We determine the biaxial strain in the (110) plane at which the density of InSb (zinc blende) reaches 5.68 g/cm³ to within 0.01 g/cm³, using PET-MAD-S 1.6 calculations performed with UPET. Runs could be performed exclusively at -1.6, -0.8, 0, +0.8 and +1.6 %, and no intermediate settings were considered.

The first run, at 0 %, gives 5.62 g/cm³. The value obtained so far is too low. Since stretching a crystal usually lowers its density, the next run used -0.8 %, which gave 5.68 g/cm³. This falls within the tolerance, and the search is accordingly concluded.